# NaF (rock salt): search over pressure for a target mean nearest-neighbour distance

The question was at which pressure the mean nearest-neighbour distance of NaF (rock salt) came to 2.2606 Å, within 0.0030 Å. This was answered by PBEsol calculations in GPAW. Settings available for the runs: 0, 1.5, 3 and 4.5 GPa. Nothing in between could be run.

A first calculation at 0 GPa gave 2.3162 Å.

The value so far was too high. Since pressure usually brings the atoms closer together, the next run used 1.5 GPa, on the side this pointed to, and gave 2.2952 Å.

The last two results, joined by a straight line, put the target near 4.0 GPa. The next run was at 4.5 GPa, the closest available, and gave 2.2595 Å.

This result was close enough to the target of 2.2606 Å, within the tolerance, and the search was finished.